**Search among crystals that contain hafnium for a target band gap**

Among 10 crystals that contain hafnium, the search looks for a band gap of 0.8 eV, allowing 0.1 eV. Each candidate is calculated separately with GFN1-xTB in tblite. Known values of the volume per atom, from previous calculations, for all candidates:

<table>
<tr><th>candidate</th><th>structure</th><th>volume per atom (Å³)</th></tr>
<tr><td>HfSi2N4</td><td>R3m</td><td>10.1</td></tr>
<tr><td>Zr3HfSe7S</td><td>C2</td><td>25.9</td></tr>
<tr><td>HfSi5N8</td><td>R-3m</td><td>9.4</td></tr>
<tr><td>Zr3HfSe2S6</td><td>C2</td><td>24.5</td></tr>
<tr><td>HfW3S8</td><td>P-6m2</td><td>18.1</td></tr>
<tr><td>Zr3HfSe8</td><td>P-43m</td><td>23.7</td></tr>
<tr><td>ZrHfSi4N8</td><td>Pm</td><td>12.9</td></tr>
<tr><td>HfSi4C5</td><td>Imm2</td><td>12.2</td></tr>
<tr><td>Zr3HfS8</td><td>I-42m</td><td>21.0</td></tr>
<tr><td>Zr2HfTiS8</td><td>C222</td><td>23.2</td></tr>
</table>

Among crystals that contain hafnium, a larger volume per atom has mostly gone with a smaller band gap in earlier results. The search uses this as a guide.

The search starts with Zr2HfTiS8, which gives 0.6 eV. This is too low, so the next candidate has a smaller volume per atom: Zr3HfS8, with 21.0 Å³. It gives 0.7 eV. The search ends with this crystal.